Searching crystals that contain indium for a given density of states near the Fermi level

Which of 11 crystals that contain indium has a density of states near the Fermi level of 0.476 states/eV per atom, within 0.010 states/eV per atom? To answer this, the candidates are calculated one at a time with rSCAN in GPAW. These calculations start from structures relaxed with PBEsol. The table below lists the mean atomic mass of each candidate. These values are already known.

```
candidate	structure	mean atomic mass (u)
In2TeO2	I4/mmm	77.8
In2O	Pn-3m	81.9
In4PN3	P3m1	66.5
In4Au	C2/m	131.2
MgInHC	P4/mmm	38.0
InAuSb2	P-4m2	138.8
In2WB2	Imm2	87.0
InAs	rock salt	94.9
Ga3InAsN3	P3m1	55.1
ZrZn2In	P4/mmm	84.2
InB3AsN3	P3m1	33.0
```

Earlier results for crystals that contain indium show that those with a higher mean atomic mass mostly have a higher density of states near the Fermi level. This guides the choice.

1. The first candidate is In2WB2. Its density of states near the Fermi level comes out as 0.310 states/eV per atom.
2. Since this is too low, In4Au is chosen next. Its mean atomic mass, 131.2 u, is higher. It gives 0.373 states/eV per atom.
3. The value is too low. So the search moves to a higher mean atomic mass. The next candidate is InAuSb2 (138.8 u), which gives 0.474 states/eV per atom.

So this crystal meets the target of 0.476 states/eV per atom. The search stops.